# Finding the strain along [001] under uniaxial stress that gives Ag3Au (Cmmm) a chosen density

We want to find the strain along [001] under uniaxial stress at which Ag3Au (Cmmm) has a density of 12.731 g/cm³, give or take 0.008 g/cm³. To do so, we run calculations with EAM in LAMMPS 22 Jul 2025. It helps to keep in mind that the calculations cover just -1.5, 0, +1.5 and +3 %, and nothing beyond these settings.

The search opens at 0 %, with a result of 12.835 g/cm³. With the current result too high, physics offers a clear hint: stretching a crystal usually lowers its density. Following that hint, the search moves to +3 %, which gives 12.729 g/cm³. The target of 12.731 g/cm³ has now been reached closely enough, and the search finishes after two runs. Interpolated between the runs, the point of exactly 12.731 g/cm³ lies near +2.94 %.